In this search, the setting that changes is the share of Si replaced by Sn, and the goal is a density of 6.85 g/cm³ for Si3Ge3N8 (R-3m), within 0.08 g/cm³. All runs use PBE in GPAW. Only the following settings can be computed: 0, 33.3, 66.7 and 100 %.

The search opens at 66.7 %, with a result of 6.41 g/cm³.

That is too low, and a single run does not show which way to move, so a second run is made at 33.3 %. It gives 5.88 g/cm³.

Drawing a straight line through the two most recent results points to about 94 %. We take the closest setting, 100 %, and get 6.84 g/cm³.

That result lies within the tolerance, and the search ends here, after three runs.